Problem: which of 13 crystals of two elements has a density of 14.3 g/cm³, within 0.2 g/cm³? I calculate the density with r2SCAN in the unnamed code, one candidate at a time. The mean atomic mass of each candidate is already known and listed below.

```
candidate    structure  mean atomic mass (u)
ZnTe       zinc blende                 96.49
CaSi2            P-3m1                 32.08
SiSn2            P-3m1                 88.50
Ti3O          P6_3/mcm                 39.90
AsTe2           rutile                110.04
Sc3F        Cu3Au type                 38.47
PbO           wurtzite                111.60
Zn2As           I4/mmm                 68.56
PtS2                Cm                 86.40
SiO2             I-43m                 20.03
AlAu2           I4/mmm                140.31
TiCo              R-3m                 53.40
BaO          NiAs type                 76.66
```

In earlier results for crystals of two elements, the density is mostly higher when the mean atomic mass is higher. This tells me which candidate to try.

1. The first candidate is CaSi2. Its density is 2.5 g/cm³.
2. The value is too low, so the next candidate is AlAu2, with a higher mean atomic mass of 140.31 u. It yields 14.2 g/cm³.

With this I have found the crystal for the target of 14.3 g/cm³ after two runs.